We want to find, among 15 crystals with the zinc-blende structure, one with a lattice parameter a of 5.932 Å, give or take 0.090 Å. I calculate the lattice parameter a with r2SCAN in the unnamed code for one candidate after the other.

The table below gives the known mean atomic mass of each candidate.

```
candidate  mean atomic mass (u)
GaSb                      95.74
GeTe                     100.11
SiC                       20.05
ScN                       29.48
SnC                       65.36
InAs                      94.87
GeC                       42.32
HgTe                     164.09
InN                       64.41
GaBi                     139.35
CoN                       36.47
InBi                     161.90
InP                       72.90
ZnTe                      96.49
GaSe                      74.35
```

Among crystals with the zinc-blende structure, a higher mean atomic mass has mostly gone with a larger lattice parameter a in earlier results. That helped decide which candidate to try.

The first calculation, for HgTe, gave 6.574 Å. The value is too high, so the next choice was GaBi, whose mean atomic mass is lower at 139.35 u. It came out at 6.354 Å. A straight line through the last two results puts the target at a mean atomic mass of about 91.89 u. Of the candidates left, InAs comes nearest, at 94.87 u, and it gave 6.108 Å. Drawing a straight line through the last two results, the target should lie near a mean atomic mass of 63.05 u. The closest remaining candidate is InN (64.41 u), which gave 4.999 Å. The result lies below the target. The next candidate was GaSe, with a higher mean atomic mass of 74.35 u, and it gave 6.105 Å. A linear estimate from the last two results points to a mean atomic mass of about 72.80 u. I took InP, the nearest of those left with 72.90 u, and got 5.907 Å. That matches the target of 5.932 Å within the tolerance, so this is the crystal I was looking for. It took six runs to find it.